For Ca2WTeO8 (I-4), the aim is a band gap of 2.329 eV within 0.020 eV. The biaxial strain in the (100) plane is varied, and each setting is calculated with PBEsol in VASP 6.6.1. The calculations are restricted to the following settings: -3, -2, -1 and 0 %.

The initial setting is 0 %, and it gives 2.765 eV. The starting setting was at one end of the range, and the value it produced is too high. This leaves only settings on one side to try. We therefore continue with -2 %, which yields 2.567 eV. The direction was right and the step too short. A run further on, at -3 %, gives 2.336 eV. The search is therefore complete after three runs.